Pressure as a control parameter for the density of CoHSe2 (Cmcm)

At which pressure does the density of CoHSe2 (Cmcm) reach 6.1 g/cm³, within 0.1 g/cm³? This section answers the question with r2SCAN calculations in VASP 6.6.1. Calculations are available only at 0, 2.5, 5 and 10 GPa.

A first calculation at 5 GPa yields 5.8 g/cm³.

It is known that pressure raises the density. Given a result that is too low, the search continued with 10 GPa, which gave 6.1 g/cm³. This lies within the tolerance, and the search ends after two runs.